Which of 12 crystals of two elements has a minimum direct gap of 5.1 eV, within 0.2 eV? The minimum direct gap is calculated with r2SCAN+D3(BJ) in VASP 6.6.1, one candidate at a time. Before these calculations, the structures had been relaxed with a different method, PBE+D3(BJ).

The mean atomic mass of each candidate is known beforehand. The values are:

```
candidate  structure  mean atomic mass (u)
BiI3             P-3                147.42
HgS           P3_221                116.33
MgCl2      CdI2 type                 31.74
GaS             R-3m                 50.89
Sb2S3           C2/m                 67.94
HgSe          P3_221                139.78
MgBr2      CdI2 type                 61.37
As2Se3          C2/m                 77.35
BeCl2           Ibam                 26.64
ZnSe          P4/nmm                 72.18
PbO           Pmn2_1                111.60
GeS2           I-42d                 45.58
```

For crystals of two elements, earlier results suggest that a higher mean atomic mass usually comes with a smaller minimum direct gap, so the choice follows that trend.

First, BiI3 is calculated, with a minimum direct gap of 2.8 eV. The last value is too low. Choosing a lower mean atomic mass leads to PbO, with a mean atomic mass of 111.60 u, which gives 2.2 eV. Against the rule of thumb, PbO lies further from the target than the previous candidate. Factors other than the mean atomic mass also play a part. The search continues. A candidate with a lower mean atomic mass should bring the value up. The next one is MgBr2, whose mean atomic mass is 61.37 u, and it gives 5.2 eV. Since this value is within the tolerance of the target, the crystal is the one sought, found after three runs.